Share of Zn replaced by Cd and the density of ZnS (P6_3mc)

Target: a density of 4.327 g/cm³ for ZnS (P6_3mc), within 0.060 g/cm³. Variable: share of Zn replaced by Cd. Method: PBEsol in VASP 6.6.1. Runs can be made only at 0, 37.5, 62.5, 87.5 and 100 %. Settings in between cannot be run.

A first calculation at 0 % yields 4.205 g/cm³. A value that is too low at an end setting leaves one direction open. The search takes that direction. 62.5 % gives 4.665 g/cm³. The results at 0 % and 62.5 % bracket the target. So 37.5 % is next. Result: 4.508 g/cm³. The target of 4.327 g/cm³ sits between two neighbouring settings, 0 % and 37.5 %. Neither result is within the tolerance. The best available choice is 0 %, which gives 4.205 g/cm³. A linear estimate places the target at about 15 %.